This page records a search for the biaxial strain in the (11-20) plane at which the band gap of GaN (wurtzite) comes to 1.842 eV, with a tolerance of 0.010 eV. All runs use PBE+D3 in VASP. Any answer must be taken from the settings that can actually be run, which are -1.6, -0.8, 0, +0.8 and +1.6 %.

At 0 %, the first value obtained is 1.815 eV.

Too low, then, and with one run there is no telling which direction helps. A run at +0.8 % follows and yields 1.679 eV.

The last step went the wrong way, so the next run is at -0.8 %, on the other side. It gives 1.875 eV.

Since -0.8 % and 0 % are next to each other among the settings and the target of 1.842 eV lies between their results, there is nothing further to try. Neither is within the tolerance. The nearer result is 1.815 eV, for 0 %, and a straight line between the two reaches the target at about -0.36 %.